Using PBEsol in the unnamed code, I searched for the biaxial strain in the (001) plane at which the calculated minimum optical phonon frequency of ZrPtSi (Pnma) equals 80.4 cm⁻¹ to within 0.3 cm⁻¹. Calculations can be carried out only at the following settings: -3, -1.5, 0, +1.5 and +3 %.

The initial calculation at 0 % resulted in 79.6 cm⁻¹. The result is too low, but one point cannot show the direction of change, so I added a run at +3 %. This gave 70.1 cm⁻¹. Since the result moved away from the target, I turned to the other side and calculated at -1.5 %, finding 80.4 cm⁻¹. This lies within the tolerance around the target of 80.4 cm⁻¹, so I ended the search after three runs.